Exercise: matching an ionisation energy within a set of films with (100) faces

Problem: which of 8 films with (100) faces has an ionisation energy of 6.029 eV, within 0.060 eV? The ionisation energy is calculated for one candidate at a time with PBE in Quantum ESPRESSO 7.5.

From earlier calculations we already have the band gap for every candidate:

\begin{tabular}{lrrr}
\hline
candidate & crystal structure & film & band gap (eV) \\
\hline
GaInAsP(100) & Pmn2\_1 & 6.2 Å & 0.63 \\
HfTiO4(100) & C2/m & 15.4 Å & 2.25 \\
KClO3(100) & Pnma & 20.7 Å & 5.36 \\
LiP5(100) & Pna2\_1 & 10.5 Å & 0.65 \\
Al4GaAs2P3(100) & Imm2 & 5.9 Å & 0.42 \\
Na6PbO5(100) & I4mm & 7.8 Å & 0.18 \\
Pb3SeS2(100) & Imm2 & 8.6 Å & 1.21 \\
Cd5Te2S3(100) & I-4m2 & 8.8 Å & 1.08 \\
\hline
\end{tabular}

Among films with (100) faces, earlier results show that the ionisation energy is mostly higher where the band gap is larger. This rule guides the search. A first calculation on Cd5Te2S3(100) returns 5.308 eV. As the value falls short of the target, the next candidate should have a larger band gap. This is HfTiO4(100), at 2.25 eV, which gives 6.027 eV. That result matches the target of 6.029 eV, and the search stops after two runs.